# Crystals that contain indium screened by volume per atom

The aim was to find which of 13 crystals that contain indium had a volume per atom of 18.717 Å³, within 0.700 Å³. The volume per atom was calculated for one candidate at a time with r2SCAN in the unnamed code. The mean atomic mass of every candidate was already known and is listed below.

```
candidate      structure  mean atomic mass (u)
Al2Ga2InP5          Imm2                    46
Ga2In4Sb3As3        P3m1                    99
ScInO3            Pmn2_1                    42
Al2InB3As6            Cm                    54
GaInN2            Pmn2_1                    53
K2InBO4            F-43m                    33
Al3GaInSb5           R3m                    87
AlInP2              R-3m                    51
Al3InAs3P             Cm                    56
TaNb2In             P2/c                   120
Sc3In         Cu3Au type                    62
Y2Sc3In3N8          Pmm2                    48
BeInN               Cmce                    46
```

Candidates were chosen using a trend seen in earlier results for crystals that contain indium, where a higher mean atomic mass mostly came with a larger volume per atom. BeInN was taken as the first candidate. Its volume per atom was 13.383 Å³. The result was below the target, and the next candidate was chosen with a higher mean atomic mass. This was Al3InAs3P (56 u), which gave 23.476 Å³. The straight line through the two latest results met the target at a mean atomic mass of about 51 u, and AlInP2, at 51 u, was the nearest candidate left. It gave 18.390 Å³. The value was within the tolerance, so this crystal was taken as the result of the search.